Choice of strain along [111] under uniaxial stress for a required volume per atom in InP (zinc blende)

We need the strain along [111] under uniaxial stress that brings the volume per atom of InP (zinc blende) to 25.42 Å³, within 0.03 Å³. Runs are made with PBEsol in GPAW. Runs are possible at -2, -1, 0, +1 and +2 % only.

We begin at 0 % and get 25.28 Å³.

It is known that stretching a crystal usually gives it more volume. The value is too low, so +2 % is the next setting. It gives 25.55 Å³.

By a straight line through the last two results, the target lies at about +1.0 %. Closest setting: +1 %. It gives 25.41 Å³.

That meets the target of 25.42 Å³ within the tolerance. No further runs are needed.

Table of all runs, in the order performed:

```
strain (%),volume per atom (Å³)
0,25.28
2,25.55
1,25.41
```